Exercise: at which pressure does the volume per atom of AlCu2Au (Heusler) reach 13.289 Å³, within 0.030 Å³? Calculations with r2SCAN in the unnamed code answer this. Runs are possible only at 0, 2.5, 5 and 7.5 GPa.

The first run, at 0 GPa, gives 13.709 Å³. Because pressure lowers the volume per atom, a result that is too high calls for 2.5 GPa next. It gives 13.494 Å³. Drawing a straight line through the last two points puts the target near 4.9 GPa. We run the nearest setting, 5 GPa, and get 13.299 Å³. The result meets the target 13.289 Å³ within the tolerance, so no further run is needed.

The following table summarizes every run described above, in order.

```
pressure (GPa)  volume per atom (Å³)
0                             13.709
2.5                           13.494
5                             13.299
```